Question: at which pressure does Na2Te (antifluorite) reach a band gap of 2.32 eV, to within 0.03 eV? The answer comes from PBEsol calculations run in VASP 6.6.1. Runs exist for 0, 1.5, 3, 4.5 and 6 GPa and for no other settings.

The first run, at 0 GPa, gives 2.03 eV. At the end of the range, the first run gave a value that is too low. That leaves settings on one side only. Next is 1.5 GPa, which gives 2.20 eV. From the last two runs, a linear estimate gives roughly 2.6 GPa. The next run is at 3 GPa, the nearest available, and gives 2.34 eV. That is within the tolerance, so the search stops here.